Which of 10 films with (111) faces has a surface energy of 2.29 J/m², within 0.08 J/m²? We calculate the surface energy with PBEsol in the unnamed code, one candidate at a time.

The following table collects the mean nearest-neighbour distance of each candidate from earlier calculations.

| candidate | crystal structure | film | mean nearest-neighbour distance (Å) |
|---|---|---|---|
| ScAl3(111) | Cu3Au type | 11.8 Å | 2.84 |
| TiCo3(111) | Cu3Au type | 4.1 Å | 2.40 |
| Ru(111) | fcc | 10.9 Å | 2.60 |
| Mo(111) | bcc | 8.1 Å | 2.56 |
| Ni(111) | fcc | 10.0 Å | 2.43 |
| ThTl3(111) | Cu3Au type | 8.2 Å | 3.25 |
| AuSn2(111) | fluorite | 7.7 Å | 2.85 |
| IrSn2(111) | fluorite | 11.0 Å | 2.73 |
| Fe3Pt(111) | Cu3Au type | 6.4 Å | 2.58 |
| Ti3Ag(111) | Cu3Au type | 7.0 Å | 2.82 |

Among films with (111) faces, earlier results show that the surface energy is mostly lower when the mean nearest-neighbour distance is larger. This guides our choice of candidate.

To begin, we take TiCo3(111), which gives 2.61 J/m². We are above the target, so we go to Ni(111), whose mean nearest-neighbour distance of 2.43 Å is larger. This gives 2.31 J/m². This lies within the tolerance, so the search ends with this crystal.